Following the volume per atom of LaIr3 (R-3m) as the pressure changes, up to the target value

Here the task is to find which pressure gives LaIr3 (R-3m) a volume per atom of 17.85 Å³, within 0.06 Å³, and PBEsol calculations in Quantum ESPRESSO 7.5 do the work. What we have to work with is a fixed set of settings, namely 0, 4, 8, 12 and 16 GPa.

Beginning at 16 GPa, the result is 16.99 Å³. What we have so far is too low. Physics helps here: pressure lowers the volume per atom. Following that, the next setting is 12 GPa, and it gives 17.24 Å³.

The linear estimate from the last two runs is about 2.2 GPa. We take 4 GPa, as close as we can get, which gives 17.81 Å³. This lands close enough to 17.85 Å³, so we are done after three runs.